The aim here is to find the share of Te replaced by S at which CdTe (rock salt) has a mean nearest-neighbour distance of 2.8988 Å, to within 0.0200 Å, using PET-OMat-S in UPET. Runs can be carried out at 0, 25, 50, 75 and 100 % but not in between or beyond these settings.

We start at 100 %, which gives 2.7524 Å. With the first run already at an end of the range and its value too low, there was just one direction left to go. Moving that way to 50 % gave 2.9091 Å. With the result inside the tolerance around the target of 2.8988 Å, the search is complete.